For BN (Fmm2), the task is to find the number of layers at which the electron affinity comes to 1.191 eV, give or take 0.030 eV. The runs were done with PBE0@PBE in GPAW. Before these calculations, the structures were relaxed with rev-vdW-DF2, which is a different method from the one used for the values here. Keep in mind that we can only run the calculations at 1, 2, 3 and 5 layers, so the answer has to be one of those settings.

The first run, at 3 layers, gives 1.011 eV.
That is too low, and one run alone does not tell which way to go, so the second run is at 5 layers. It gives 1.207 eV.
Since this is within the tolerance, the search is finished, with two runs in total.